**A survey of crystals of space group P-3m1 for a prescribed minimum direct gap**

Which of 13 crystals of space group P-3m1 has a minimum direct gap of 3.8 eV, to within 0.1 eV? To answer this, the minimum direct gap is calculated with PBEsol in GPAW for one candidate at a time. Relaxation of the crystal structures was carried out in advance with PBE. Known values of the mean atomic mass for all candidates are collected in the table below.

```
candidate   mean atomic mass (u)
CsAu3O2                      126
AlInCu2O4                     42
GaInCu2O4                     47
Sc2O3                         28
Sr3MgNb2O9                    41
Pb3Te2Se                     159
Ba2SrSn3O9                    57
Ba2SrZr3O9                    52
LaScAl2O6                     33
AlInCu2Se4                    73
BaCd2P2                       85
AlInCu2S4                     50
Si2Ge                         43
```

The choice is guided by a trend in earlier results for crystals of space group P-3m1: those with a higher mean atomic mass mostly show a smaller minimum direct gap.

The first candidate is GaInCu2O4, for which the minimum direct gap comes out as 0.8 eV. To raise the result, the search moves to a lower mean atomic mass, selecting Sc2O3 (28 u). The value obtained is 3.7 eV. With this value, the crystal meets the target of 3.8 eV and the search is complete after two runs.